The search determines the pressure at which the lattice parameter a of HfRuPb2O6 (P4/mmm) reaches 4.0521 Å to within 0.0040 Å, using PBE calculations in the unnamed code. The computed data cover only the settings 0, 3, 6 and 9 GPa.

Run one, at 0 GPa, gives 4.0839 Å. The result is too high, and because pressure usually shortens the lattice parameters, the correction points toward 6 GPa. The run there gives 4.0298 Å. A straight line through the last two runs reaches the target at about 3.5 GPa, and the nearest available setting, 3 GPa, gives 4.0533 Å. This is within the tolerance of the target, and the search ends.